Calculations with LDA in Quantum ESPRESSO 7.5 are used to find the biaxial strain in the (001) plane at which the band gap of GaN (zinc blende) comes to 1.59 eV, within 0.01 eV. All calculations were performed on structures previously relaxed with PBEsol. The choice of setting is confined to 0, +0.8, +1.6 and +2.4 %, as runs cannot be performed anywhere else.

A first run was made at +2.4 %, giving 1.51 eV. As the value from the first run, made at the edge of the available settings, was too low, only settings on one side are left to be considered. The run with +0.8 % gives 1.69 eV. The linear estimate based on the last two runs is about +1.69 %. Since +1.6 % is the nearest available setting, it was chosen, giving 1.60 eV. The tolerance is met, so the search is ended here.